I want the strain along [100] under uniaxial stress at which Ba2ZrTaO6 (P4/mmm) has a uniaxial stress of 4.711 GPa, to within 0.500 GPa. The runs are PBE calculations in VASP 6.6.1. I can only run the calculations at -2, -1, +1 and +2 %.

I start at +1 %, which gives 2.506 GPa. More stretching needs more tensile stress. With the current value too low, that points me to +2 %, and the run there gives 4.734 GPa. That is within the tolerance, so I stop here after two runs. Interpolated between the runs, the value would be exactly 4.711 GPa at roughly +1.99 %.